Search over pressure for the change in volume per atom of ZnGa4CdO8 (F-43m)

Sought: the pressure that gives ZnGa4CdO8 (F-43m) a change in volume per atom of −4.903 % ± 0.200 %. Method: PBEsol. Program: VASP. Calculations are available only at 2.5, 5, 7.5 and 10 GPa.

Starting at 2.5 GPa, the value obtained is −1.344 %. Run 1 was placed at a boundary setting and returned a value above the target. All remaining candidates lie on one side of it. The next run, at 7.5 GPa, returned −3.780 %. The straight line through the previous two results meets the target at roughly 9.8 GPa, so the next run is at 10 GPa, the closest setting available. It gives −4.883 %. At 10 GPa, with −4.883 %, the target of −4.903 % is met after three runs.